We search 13 crystals that contain bismuth for one with a mean nearest-neighbour distance of 2.447 Å within 0.030 Å, calculating the mean nearest-neighbour distance with PBE+D3(BJ) in GPAW for one candidate at a time.

Each candidate's mean atomic mass, known in advance, appears in the table below.

| candidate | structure | mean atomic mass (u) |
|---|---|---|
| Bi2SbS3 | P3m1 | 106 |
| Bi4TeS5 | C2/m | 112 |
| Be2BiI | P3m1 | 88 |
| BiSb6AsSe12 | Pm | 98 |
| BiTe | P-3m1 | 168 |
| NbBiTe4 | Pmn2_1 | 135 |
| Bi3SbS6 | R-3m | 94 |
| Ta2BiPS4O4 | Cm | 66 |
| Tl2BiSb | P4/mmm | 185 |
| Bi3SbTe5Se | Cm | 147 |
| Bi3SbTe6 | R-3m | 151 |
| Bi2IBr | Cm | 156 |
| Bi8TeSe3 | P3m1 | 170 |

Earlier results for crystals that contain bismuth show that those with a higher mean atomic mass mostly have a larger mean nearest-neighbour distance, and this trend guides the choice among the candidates.

The search begins with Bi3SbTe5Se, which yields 3.000 Å.

This is too high, so we turn to a crystal with a lower mean atomic mass: Be2BiI, with 88 u, gives 2.462 Å.

This crystal is the one sought, and the search ends.